**Search for the biaxial strain in the (0001) plane that gives ZrS2 (CdI2 type) a target volume per atom**

For ZrS2 (CdI2 type), the biaxial strain in the (0001) plane is varied until the volume per atom equals 20.89 Å³ within 0.04 Å³. All runs use PBE+D3(BJ) in GPAW. Runs can be performed at the following settings only: -2.25, -1.5, -0.75 and 0 %.

At 0 %, the first result is 21.67 Å³. So far the result is too high. It is known that stretching a crystal usually gives it more volume. The next setting was therefore -0.75 %, which gave 21.40 Å³. A straight line through the two latest results meets the target at about -2.17 %. The setting -2.25 % is taken as nearest and gives 20.87 Å³. This is within the tolerance of the target, and the search ends.